Identification of a crystal with a specified density of states near the Fermi level among sheets that contain arsenic

A density of states near the Fermi level of 0.267 states/eV per atom, within 0.020 states/eV per atom, is the target of this search among 10 sheets that contain arsenic. For each candidate, the density of states near the Fermi level is obtained from a separate PBE+D3(BJ) calculation in VASP 6.6.1. Below, each candidate is listed with its mean nearest-neighbour distance from earlier calculations.

| candidate | form | mean nearest-neighbour distance (Å) |
|---|---|---|
| Bi2Sb2As3Br3 | 2 layers | 2.7153 |
| NbVAs2Br2 | 2 layers | 2.5332 |
| MoAsI | 3 layers | 2.6279 |
| W4As3Te2I3 | single layer | 2.6369 |
| TaAsBr | 2 layers | 2.6075 |
| InAsS4 | single layer | 2.4480 |
| V2AsPS6 | single layer | 2.2285 |
| Fe2AsI | single layer | 2.4937 |
| Ga2SbAs | 3 layers | 2.6594 |
| TaMoAs2I2 | 2 layers | 2.6328 |

For sheets that contain arsenic, it is known from earlier results that a larger mean nearest-neighbour distance is mostly accompanied by a lower density of states near the Fermi level. This trend is used to select the next candidate.

The calculation of Bi2Sb2As3Br3 is carried out first and gives 0.243 states/eV per atom. A smaller mean nearest-neighbour distance is sought in the next candidate because the last result lies below the target. This leads to W4As3Te2I3, with 2.6369 Å, which gives 0.457 states/eV per atom. Drawing a straight line through the last two points, the target should sit near a mean nearest-neighbour distance of 2.7065 Å. Ga2SbAs is nearest among those left, with 2.6594 Å, and comes out at 0.265 states/eV per atom. The search ends here, since this crystal reaches the target of 0.267 states/eV per atom within the tolerance after three runs.